Out of 11 crystals that contain magnesium we seek one whose Debye temperature is 400.5 K to within 10.0 K, computing the Debye temperature for one candidate at a time with MACE-MPA-0 in MACE. As a guide, the mean atomic mass of each candidate, already known, is listed in the following table.

| candidate | structure | mean atomic mass (u) |
|---|---|---|
| Mg2Co3Cu3C2 | P-4m2 | 44.0 |
| Li4MgRh2Pb | R3m | 58.1 |
| MgZn2CdO4 | Amm2 | 41.4 |
| Mg4ZnSe5 | C2/m | 55.7 |
| MgAlGa3CdO8 | R3m | 35.8 |
| Mg2HfTiO6 | P4/mmm | 37.1 |
| MgCd5Se3S3 | Pm | 76.6 |
| MgSe | zinc blende | 51.6 |
| Mg2In2O5 | P6_3/mmc | 39.8 |
| Mg2Zn2CdO5 | Imm2 | 37.2 |
| MgScGaO4 | Imma | 29.0 |

Earlier results for crystals that contain magnesium show that those with a higher mean atomic mass mostly have a lower Debye temperature. This guides the choice of the next candidate.

1. The first run is for MgZn2CdO4 and gives 325.4 K.
2. The value is too low, so the search turns to a lower mean atomic mass: MgAlGa3CdO8, at 35.8 u, gives 523.3 K.
3. A linear estimate from the last two results places the target near a mean atomic mass of 39.3 u. The closest remaining candidate is Mg2In2O5, with 39.8 u, which yields 410.4 K.

This value satisfies the tolerance, and the search among the crystals stops with this one.